The question here is at which pressure the Fermi velocity of Os (hcp) reaches 8.148 ×10⁵ m/s, within 0.007 ×10⁵ m/s. We answer it with PBEsol calculations in SIESTA 5.4.2. You can choose from 0, 1.5, 3 and 6 GPa. Other settings cannot be run.

Running at 3 GPa first, we obtain 8.081 ×10⁵ m/s. That is too low, and one run does not tell us which way to go, so we try 6 GPa next. It gives 8.147 ×10⁵ m/s. Since the value is within the tolerance, the workflow stops at this point.